Searching crystals of space group P3m1 that contain phosphorus for a target density

We calculate the density of 16 crystals of space group P3m1 that contain phosphorus one by one with AM05 in SIESTA 5.4.2 until one reaches 3.2 g/cm³ within 0.2 g/cm³.

We start from the known mean atomic mass of the candidates, listed below.

```
candidate    mean atomic mass (u)
RbAu3PBr                   131.21
MgGeP2                      39.72
Rb2Au6P2IBr                135.13
Al2PN                       24.74
Al3SbP2                     44.11
Ga2SbP                      73.05
RbAu3PI                    139.04
In3SbP2                     88.03
Ga3As2P                     65.00
Ga2PN                       46.11
Li3LaAsP                    44.27
In3As2P                     87.55
Ga3InAsP3                   61.48
Li3LaBiP                    66.61
In2PN                       68.66
Al3As2P                     43.63
```

The choice follows a trend from earlier results for crystals of space group P3m1 that contain phosphorus: where the mean atomic mass is higher, the density is mostly higher as well. For the first candidate, Al2PN, the calculation yields 2.7 g/cm³. The result is too low. A higher mean atomic mass points to MgGeP2, with 39.72 u, and the calculation gives 2.9 g/cm³. The last two results, joined by a straight line, point to a mean atomic mass of about 62.19 u. Among the candidates left, Ga3InAsP3 with 61.48 u is nearest, and its result is 4.5 g/cm³. A straight line through the last two results puts the target at a mean atomic mass of about 43.80 u. Of the remaining candidates, Al3As2P comes closest, with 43.63 u, and gives 3.2 g/cm³. The value lies within the tolerance, so this is the crystal in question and no further candidates need checking.